### Finding the strain along [11-20] under uniaxial stress that gives InAuO2 (R-3m) a target density

This entry searches for the strain along [11-20] under uniaxial stress at which InAuO2 (R-3m) has a density of 9.822 g/cm³, within 0.007 g/cm³. All runs use PBEsol in VASP. Runs are available only at -3, -2, -1 and 0 %.

Run 1 at 0 % gives 9.732 g/cm³. The value so far is too low. Since stretching a crystal usually lowers its density, the next setting is -1 %. It gives 9.776 g/cm³.

The last two runs, joined by a straight line, point to about -2.0 %. The closest available setting is -2 %, which gives 9.821 g/cm³. That is close enough to 9.822 g/cm³. Search done after three runs.

The runs above are collected in the following table, oldest first.

| strain (%) | density (g/cm³) |
|---|---|
| 0 | 9.732 |
| -1 | 9.776 |
| -2 | 9.821 |